## A crystal with the wanted electron affinity among films with (11-20) faces

Question: which of 12 films with (11-20) faces reaches an electron affinity of 3.37 eV, to within 0.06 eV? Candidates are run one after another with WC in SIESTA. The crystal structures were relaxed with PBEsol before these calculations. Earlier calculations give the band gap of each candidate, listed below.

```
candidate           crystal structure                     film  band gap (eV)
LiNbO3(11-20)                     R3c                    7.7 Å          2.805
Mg2Zn3S5(11-20)                   R3m                    7.7 Å          3.071
Sc3InN4(11-20)                   R-3m                    6.4 Å          0.942
Tl3AsSe3(11-20)                   R3m                    9.8 Å          1.085
CaCd2As2(11-20)                 P-3m1                    6.6 Å          0.306
GaInN2(11-20)                    P3m1                    8.4 Å          0.807
Ga5As4P(11-20)                    R3m                    7.9 Å          1.025
MgCd4Te2Se3(11-20)                R3m                    4.4 Å          2.371
LiTaO3(11-20)                     R3c                   10.3 Å          3.361
AlGa4AsP4(11-20)                  R3m                    3.9 Å          1.837
K3Ag2Bi5S10(11-20)                  –  10 Å, Ag at the surface          0.748
CdSnTe2(11-20)                   R-3m                    4.4 Å          0.832
```

The choice is guided by earlier results for films with (11-20) faces, where the electron affinity is mostly smaller when the band gap is larger. First up is LiNbO3(11-20). Its electron affinity comes out at 4.26 eV. The result is above the target, so the next candidate should have a larger band gap. LiTaO3(11-20), with 3.361 eV, comes out at 3.36 eV. That fits, so the search stops with this crystal.